## Finding the biaxial strain in its plane at which Sb4Te3Se3 (single layer) reaches a target mean nearest-neighbour distance

Problem: for Sb4Te3Se3 (single layer), which biaxial strain in its plane brings the mean nearest-neighbour distance to 2.8674 Å within 0.0030 Å? Each trial is a PBE calculation in VASP. Runs are possible only at -3, -1.5, 0, +1.5 and +3 %.

A first run at 0 % yields 2.8952 Å. With the value too high and given that stretching a crystal usually moves its atoms apart, the search moves to −3 %. Result: 2.8656 Å. This lies within the tolerance, so the search ends after two runs.